### A search over crystals of space group P3m1 that contain tin for a given density of states near the Fermi level

We want to find, among 9 crystals of space group P3m1 that contain tin, one with a density of states near the Fermi level of 0.17 states/eV per atom, give or take 0.01 states/eV per atom. I calculate the density of states near the Fermi level with revPBE in GPAW 26.7.0 for one candidate after the other. I should mention that the geometries were relaxed with PBE before these calculations were done. Below, each candidate is listed with its mean atomic mass, which was known beforehand.

| candidate | mean atomic mass (u) |
|---|---|
| Si3GeSn2C4 | 44.23 |
| InAuSn | 143.50 |
| Mo2GeSn | 95.81 |
| GeSnPb2 | 151.44 |
| InPdSn | 113.32 |
| SiGe4Sn3 | 84.34 |
| InAgSn | 113.80 |
| Si2GeSn | 61.88 |
| InCuSn | 99.03 |

For crystals of space group P3m1 that contain tin, earlier results suggest that the mean atomic mass and the density of states near the Fermi level mostly rise together: a higher mean atomic mass tends to mean a higher density of states near the Fermi level. I chose the candidates with this in mind. I started with Si3GeSn2C4, which gave 0.10 states/eV per atom. That is too low, so the next candidate has a higher mean atomic mass: Si2GeSn, with 61.88 u. It gave 0.09 states/eV per atom. Here the rule of thumb failed: Si2GeSn moved the result away from the target. Other things besides the mean atomic mass play a part, and the search went on. Since the result is below the target, I moved to a higher mean atomic mass and took SiGe4Sn3 (84.34 u), which gave 0.17 states/eV per atom. That matches the target of 0.17 states/eV per atom within the tolerance, so this is the crystal I was looking for. It took three runs to find it.